### A target formation energy among crystals that contain germanium

Using r2SCAN in VASP, we calculate the formation energy of 8 crystals that contain germanium one at a time until one lies within 0.040 eV/atom of −0.386 eV/atom. Previous calculations provide the volume per atom of each candidate. The table lists them.

\begin{tabular}{lr}
\hline
candidate & volume per atom (Å³) \\
\hline
Cu4SiGeS6 (P1) & 17.8 \\
SiGeN2O (P2\_1) & 12.8 \\
LuPdGe (P6\_3mc) & 18.9 \\
ZrTi3Ge2 (I4mm) & 17.2 \\
GeS2 (I-42d) & 24.3 \\
Sr2CdGeO5 (Pmm2) & 15.4 \\
ScAl2GeNO (R-3m) & 13.9 \\
Ge7Sn5 (R3) & 27.7 \\
\hline
\end{tabular}

Earlier results for crystals that contain germanium show that those with a larger volume per atom mostly have a higher formation energy. This guides the choice of the next candidate.

We start with Cu4SiGeS6 and obtain a formation energy of −0.494 eV/atom. This is too low, so the next candidate has a larger volume per atom: LuPdGe, with 18.9 Å³. It gives −0.945 eV/atom. LuPdGe went the wrong way relative to the target. The volume per atom does not tell the whole story, so the search continues. Since the value is below the target, the next choice is GeS2, whose volume per atom is larger at 24.3 Å³. The result is −0.407 eV/atom. The result matches the target of −0.386 eV/atom, so this is the crystal sought. The search ends after three runs.